The task is to find the pressure that brings the elastic constant C11 of TiH2 (fluorite) to 135.2 GPa, within 0.6 GPa. Each run is a PBEsol calculation in VASP. Only the settings 1.5, 3, 4.5 and 6 GPa are open to us.

The starting point is 4.5 GPa. There the value is 139.3 GPa. We are above the target. To learn the direction, a second run is needed. At 6 GPa it gives 143.2 GPa.

The last two runs define a straight line. That line hits the target at roughly 2.9 GPa. The run at 3 GPa, the nearest setting, gives 135.4 GPa. This meets the target within the tolerance. The search took three runs.